# Matching a wanted volume per atom within crystals that contain oxygen

I searched 9 crystals that contain oxygen for a volume per atom of 12.64 Å³, with a tolerance of 0.20 Å³, calculating one candidate at a time with MACE-MPA-0 in MACE.

The table below gives the known mean atomic mass of each candidate.

```
candidate           mean atomic mass (u)
CO2 (I-4m2)                           15
SrSnO3 (P6_3mc)                       51
ZnCuPb2O6 (R3)                        64
ZrHf2O6 (C222)                        60
ZrGeO4 (Cmmm)                         38
Y2TaNbO8 (P2)                         48
Lu2HgO4 (I4/mmm)                      88
YTaSiGeO8 (I-4m2)                     42
BaSc2HfO6 (P4/mmm)                    50
```

For crystals that contain oxygen, earlier results show that those with a higher mean atomic mass mostly have a larger volume per atom, so I used that to guide the choice. I started with ZrHf2O6, which gives 25.48 Å³. Since the value is too high, the next choice is CO2, whose mean atomic mass is lower at 15 u. The result is 8.29 Å³. To bring the value up, ZrGeO4 is chosen for its higher mean atomic mass (38 u). Result: 11.53 Å³. Linearly, the last two results point to a mean atomic mass of about 46 u. The nearest remaining crystal is Y2TaNbO8 with 48 u. It comes out at 12.72 Å³. So this crystal is the answer, after four runs.